Among 11 aluminium vacancies, one is sought whose defect formation energy lies within 0.30 eV of 2.32 eV. Candidates are calculated one after the other, using PET-OMat-S in UPET.

Earlier calculations provide these values of the outward shift of the neighbours:

| candidate | crystal structure | defect | mean outward shift of neighbours (Å) |
|---|---|---|---|
| NbAlCo2 | Heusler | Al vacancy, cell of 31 atoms | 0.01 |
| Al5GaAs6 | Pmm2 | Al vacancy (site 2 of 3), cell of 23 atoms | −0.11 |
| Al3Rh | Cu3Au type | Al vacancy, cell of 31 atoms | −0.04 |
| Hf2Al3Cu | Cm | Al vacancy (next to 2 Al and 1 Cu), cell of 35 atoms | −0.14 |
| AlInP2 | R3m | Al vacancy, cell of 27 atoms | −0.67 |
| AlGa2N3 | Imm2 | Al vacancy, cell of 29 atoms | 0.23 |
| Al2GaInN4 | Pm | Al vacancy (site 2 of 2), cell of 31 atoms | 0.31 |
| TiNbAl6 | C2/m | Al vacancy (next to 8 Al, 3 Nb and 1 Ti), cell of 23 atoms | −0.04 |
| Al5GaN6 | Cm | Al vacancy (site 4 of 5), cell of 35 atoms | 0.18 |
| AlRu3 | Fm-3m | Al vacancy, cell of 31 atoms | −0.04 |
| ZrHfAl4C5 | R3m | Al vacancy (site 1 of 4), cell of 32 atoms | 0.14 |

Earlier results for aluminium vacancies show that a larger outward shift of the neighbours mostly goes with a higher defect formation energy. This guides the choice of candidates.

Starting with the Al vacancy in AlGa2N3 gives 9.19 eV. Too high. The Al vacancy in Hf2Al3Cu is chosen next for its smaller outward shift of the neighbours of −0.14 Å. The result is 2.13 eV. The search ends with this crystal, after two runs. Its result is within the tolerance.